To find the pressure at which Al3BN4 (P3m1) has a minimum direct gap of 4.81 eV (within 0.01 eV), calculations were run with LDA using ABINIT. The settings covered by the runs are 0, 2, 4 and 6 GPa. No other settings can be checked with this data.

The first setting tried is 0 GPa, and the result is 4.73 eV.

The first run used a setting at one end of the available range, and its value came out too low. Only settings on one side of it remain, so the next run uses 4 GPa. It gives 4.89 eV.

A linear estimate from the last two runs gives about 2.0 GPa. The next run is therefore at 2 GPa, the nearest available setting, and the result is 4.81 eV.

Since this falls within the tolerance, the search is complete.